Of 12 crystals that contain nitrogen, the one whose density equals 14.466 g/cm³ to within 0.300 g/cm³ is to be identified. Calculations are done singly, with PBEsol using GPAW 26.7.0. The candidates and their known values of the mean atomic mass are listed below.

\begin{tabular}{lr}
\hline
candidate & mean atomic mass (u) \\
\hline
VWN2 (P-3m1) & 65.7 \\
Ta5MoN6 (Pmm2) & 90.4 \\
CrN (I4/mmm) & 33.0 \\
Zn4Si2GeSnN8 (P1) & 38.8 \\
TaMoN2 (P-6m2) & 76.2 \\
Ti5C2N3 (C2/m) & 30.5 \\
Al5BN6 (R3) & 19.1 \\
NbVCN (P3m1) & 42.5 \\
Ru6CN2 (P312) & 71.8 \\
YScAl2N4 (P2/m) & 30.5 \\
WMo2N3 (C2/m) & 69.6 \\
Ti2Nb3VN6 (P3m1) & 42.5 \\
\hline
\end{tabular}

Among crystals that contain nitrogen, a higher mean atomic mass has in earlier results mostly gone with a higher density, and the selection is made accordingly.

For Ru6CN2, the first candidate, the calculation gave 10.702 g/cm³.

Too low. Following the rule of thumb, Ta5MoN6 was chosen next for its higher mean atomic mass of 90.4 u, and it gave 14.260 g/cm³.

The result matches the target of 14.466 g/cm³, so this is the crystal that was looked for. The search took two runs.